This section finds the biaxial strain in the (0001) plane that gives FeCuC2O6 (R-3) a volume per atom of 9.70 Å³. The tolerance is 0.01 Å³. PBE calculations in GPAW are used. Only the settings -2.25, -1.5, -0.75 and 0 % can be used.

A first calculation at 0 % yields 9.84 Å³. The value so far is too high. Since stretching a crystal usually gives it more volume, the next setting is -0.75 %. It gives 9.77 Å³. A linear estimate from the last two runs puts the target near -1.50 %. We run at -1.5 %, the closest setting, and get 9.70 Å³. The value 9.70 Å³ at -1.5 % meets the target of 9.70 Å³. This took three runs.